**Locating the biaxial strain in the (010) plane that yields a desired volume per atom for Sc3Al4GaN8 (Cm)**

We determine the biaxial strain in the (010) plane at which Sc3Al4GaN8 (Cm) attains a volume per atom of 11.881 Å³ to within 0.030 Å³, using HSE06 in VASP. Calculations are available only at -2, -1, 0, +1 and +2 %.

Starting from -1 %, the calculation gives 11.743 Å³.
The value obtained so far is too low. It is known that stretching a crystal usually gives it more volume, so the search moves to 0 % and obtains 11.881 Å³.
This lies within the tolerance, and the search ends after two runs.